Among 10 crystals of space group P-3m1, we look for one with a Young's modulus of 50.1 GPa, to within 8.0 GPa. Candidates are calculated one after another with PBEsol in VASP.

Previous calculations supply the mean nearest-neighbour distance for all candidates. They are collected in the following table.

```
candidate   mean nearest-neighbour distance (Å)
LaSc2N3                                    2.33
AlIn2SbP2                                  2.70
Sr3ZrTi2O9                                 2.12
BaAg2S2                                    2.71
Ga3NiRu2                                   2.53
Y3Zn2Tl                                    3.02
SrZn2N2                                    2.22
Y3In2Ag                                    3.14
AlCo2Ge2                                   2.37
CsAu3Se2                                   2.66
```

Earlier results hold a useful trend for crystals of space group P-3m1. Their Young's moduli mostly fall as their mean nearest-neighbour distances rise, so a larger mean nearest-neighbour distance points to a lower Young's modulus, and this guides the choice. The first candidate is SrZn2N2, with a Young's modulus of 202.4 GPa. This is too high, so the next candidate has a larger mean nearest-neighbour distance: BaAg2S2, at 2.71 Å. It gives 54.6 GPa. This is the crystal sought. It was found after two runs.